Matching a wanted minimum direct gap within crystals that contain nitrogen

Which of 12 crystals that contain nitrogen has a minimum direct gap of 1.2 eV, within 0.1 eV? The minimum direct gap is calculated with rSCAN in VASP, one candidate at a time. The crystal structures were relaxed beforehand with PBE. The table gives the mean atomic mass, already known, for every candidate.

```
candidate,mean atomic mass (u)
Sc3Al2InN6 (P4mm),32.3
GaIn2BN4 (Cm),45.8
Y2ZrS2N2 (P-6m2),51.6
Al2In3BN6 (Cm),41.1
Si2GeN4 (P2_1/m),26.4
GaN (wurtzite),41.9
YTaN2F2 (P-4m2),56.0
Al3PN2 (Cmc2_1),23.3
YGaInN3 (I4mm),52.6
Si3Ge3N8 (R-3m),29.6
Si5GeN8 (R-3m),23.2
YSc2InN4 (Pmm2),43.7
```

Earlier results for crystals that contain nitrogen show that a higher mean atomic mass mostly goes with a smaller minimum direct gap. This guides the choice among the candidates.

1. Starting with Al3PN2 gives 3.1 eV.
2. Since the value is too high, the search moves to a higher mean atomic mass: Al2In3BN6 (41.1 u), giving 1.4 eV.
3. A straight line through the last two results puts the target at a mean atomic mass of about 43.2 u. Of those left, YSc2InN4 comes nearest (43.7 u) and gives 1.2 eV.

The result is within the tolerance, and this crystal is the one sought.